Which of these 12 films that contain iron reaches a surface energy of 1.704 J/m² (within 0.050 J/m²)? We check one candidate after another with CHGNet 0.3.0 calculations in the chgnet package. Earlier calculations give the mean nearest-neighbour distance for each candidate:

| candidate | crystal structure | film | mean nearest-neighbour distance (Å) |
|---|---|---|---|
| FeSe(10-10) | NiAs type | 6.6 Å | 2.47 |
| FeNiB2(010) | Amm2 | 4.3 Å | 1.95 |
| CeFeSi(100) | P4/nmm | 10.0 Å | 2.47 |
| Fe3Sn(110) | Fm-3m | 4.2 Å | 2.46 |
| Al2Fe3Si3(100) | P-1 | 8.4 Å | 2.29 |
| FeSb(10-10) | NiAs type | 13.7 Å | 2.54 |
| Fe2C(001) | Pnnm | 4.2 Å | 1.90 |
| FePd(110) | P4/mmm | 5.7 Å | 2.60 |
| HfFeGe(10-10) | P-62m | 11.2 Å | 2.54 |
| Fe3Co2(0001) | R-3m | 12.3 Å | 2.39 |
| Fe2Si(10-10) | P-3m1 | 6.8 Å | 2.33 |
| FeGe(10-10) | P6/mmm | 10.0 Å | 2.41 |

To choose among the candidates, we lean on earlier results for films that contain iron. In those, a larger mean nearest-neighbour distance mostly came with a lower surface energy. The first candidate is HfFeGe(10-10), and its surface energy comes out as 1.389 J/m². To bring the value up, we choose a crystal with a smaller mean nearest-neighbour distance, namely Fe3Co2(0001) (2.39 Å). The result is 1.558 J/m². A straight line through the last two results puts the target at a mean nearest-neighbour distance of about 2.26 Å. Of the candidates left, Al2Fe3Si3(100) comes nearest (2.29 Å), and it gives 1.391 J/m². For Al2Fe3Si3(100), the value went the wrong way despite the rule of thumb. Clearly the mean nearest-neighbour distance does not tell the whole story, but we keep going. Since that falls short, we go for a smaller mean nearest-neighbour distance. FeNiB2(010), with a mean nearest-neighbour distance of 1.95 Å, gives 1.703 J/m². The result falls inside the tolerance, so this crystal is the one we were after.